Goal: a strain normal to the plane of -1.091 % for ZrO2 (P4_2/nmc), within 0.100 %, by choice of biaxial strain in the (001) plane. The runs are done with r2SCAN+SOC in the unnamed code. Only the settings -3, -1.5, +1.5 and +3 % are available for runs.

At +1.5 %, the first calculation yields -0.576 %. So far the result is too high. We know that a crystal that is stretched in a plane usually gets thinner across it. This points to +3 % as the next setting, which gives -1.066 %. The deviation from the target of -1.091 % is within the tolerance, so no further runs are needed.